## Finding the share of S replaced by Se at which ZnS (rock salt) reaches a target density

The question is which share of S replaced by Se gives ZnS (rock salt) a density of 5.083 g/cm³, with a tolerance of 0.070 g/cm³. PBEsol calculations in VASP 6.6.1 settle it. The choice is limited to 0, 16.7, 50, 83.3 and 100 %, since calculations are possible at these settings and at no others.

First, 100 %: the run gives 6.534 g/cm³.

The first run used the setting at one end of the range, and its result was too high. Only settings on one side remain, so the next run used 83.3 %, which gave 6.325 g/cm³.

The last step went the right way but not far enough, so 50 % comes next. It gives 5.869 g/cm³.

That moved toward the target without reaching it, so the search goes on to 0 %, which gives 5.113 g/cm³.

This is within the tolerance. The search is complete after four runs.